The target is a minimum direct gap of 0.72 eV for GeSe (GeS type), within 0.01 eV. The corresponding biaxial strain in the plane normal to [001] is located by a sequence of PBEsol calculations in the unnamed code. Only the settings -2.51, -1.92, -0.8, 0 and +1.37 % are accessible to the calculations.

The search begins at 0 %, where the value is 0.61 eV.

The first result lies below the target, but the direction in which to proceed cannot be inferred from one run. At -0.8 %, the value is 0.63 eV.

Since the last step moved towards the target without reaching it, the setting is advanced further, to -1.92 %, where the value is 0.67 eV.

A linear estimate from the last two runs gives about -3.32 %. Since -2.51 % is the nearest available setting, it is used next, yielding 0.71 eV.

This value meets the target of 0.72 eV within the tolerance, and no further run is needed.